The aim is to find, among 13 crystals of space group I-4, one with a mean nearest-neighbour distance of 2.26 Å, give or take 0.04 Å. Candidates are calculated one by one with PBEsol in VASP. Already known for all candidates is the mean atomic mass, listed below.

| candidate | mean atomic mass (u) |
|---|---|
| LiCuHgPbTe4 | 123.6 |
| VZnCu2S4 | 46.5 |
| Si9C | 26.5 |
| MgCu4O5 | 35.8 |
| ZrHf2TiO8 | 52.0 |
| NiCu2SnS4 | 54.1 |
| ZrSiGePbO8 | 43.9 |
| Ga4InAsP4 | 59.3 |
| ZrHf2TiSe8 | 94.0 |
| SiSnPb2Sb4 | 131.0 |
| MgGa2Te4 | 96.3 |
| GaIn4As5 | 90.4 |
| MgCdPb2Sb4 | 129.8 |

Among crystals of space group I-4, a higher mean atomic mass has mostly gone with a larger mean nearest-neighbour distance in earlier results. That is used here to pick candidates.

We start with ZrSiGePbO8. Its mean nearest-neighbour distance comes out at 1.80 Å. Since the value falls short, we turn to ZrHf2TiSe8, with a higher mean atomic mass of 94.0 u. The result is 2.54 Å. That is too high, so a crystal with a lower mean atomic mass is next: Ga4InAsP4, whose mean atomic mass is 59.3 u. It gives 2.38 Å. Above target. Next is VZnCu2S4, chosen for its lower mean atomic mass (46.5 u), and it gives 2.25 Å. That matches 2.26 Å closely enough, so this crystal is the one.